Using UPET at the PET-OMat-S level, I search 10 crystals of space group Pm for a density of 5.95 g/cm³, with a tolerance of 0.30 g/cm³, calculating one candidate at a time.

The following table lists the mean atomic mass of all candidates, which is known beforehand.

| candidate | mean atomic mass (u) |
|---|---|
| Si8GeSnC6 | 30.51 |
| InB5As6 | 51.53 |
| Cu3Au2PdSn2 | 116.05 |
| GeSnPb2Cl8 | 74.11 |
| Cs3KAg2As2 | 100.43 |
| Fe4CoPd | 64.79 |
| SiGe3Sn4 | 90.10 |
| TiTaSiGe | 82.38 |
| Nb2Mo2SeS5 | 61.70 |
| Pt5RuSi5Ge | 107.46 |

Since earlier results for crystals of space group Pm mostly pair a higher mean atomic mass with a higher density, I use the mean atomic mass to pick which candidate to try.

The first candidate is TiTaSiGe, for which I obtain 8.67 g/cm³.

With the result above the target, I move to Nb2Mo2SeS5, whose mean atomic mass of 61.70 u is lower. The calculation gives 5.75 g/cm³.

The value agrees with 5.95 g/cm³ within the tolerance, so this crystal is the answer to the search.